ZrTaGe2 (Pmm2) and strain along [010] under uniaxial stress: a step-by-step search for a wanted Fermi velocity

In this example we want to find the strain along [010] under uniaxial stress at which the Fermi velocity of ZrTaGe2 (Pmm2) comes to 4.96 ×10⁵ m/s, within 0.07 ×10⁵ m/s. We answer this with calculations using PBE in CP2K 2026.2. Only -2.4, -1.6, -0.8 and 0 % are available as settings for the runs, and any answer must be chosen from among them.

A first run at 0 % gives us 5.64 ×10⁵ m/s. Since the first run sat at the edge of the available settings and its value was too high, all remaining candidates lie on one side. Of these, -1.6 % comes next, and it gives 5.13 ×10⁵ m/s. If we draw a straight line through the two most recent results, it meets the target near -2.13 %. We therefore run at -2.4 %, the closest available setting, and get 4.76 ×10⁵ m/s. Here the search ends without a match. The settings -2.4 % and -1.6 % sit next to each other, and the target 4.96 ×10⁵ m/s falls between their results, but both miss it by more than the tolerance allows. The nearest is -1.6 %, which gives 5.13 ×10⁵ m/s, and drawing a straight line between the two results suggests the target would be met at about -1.97 %.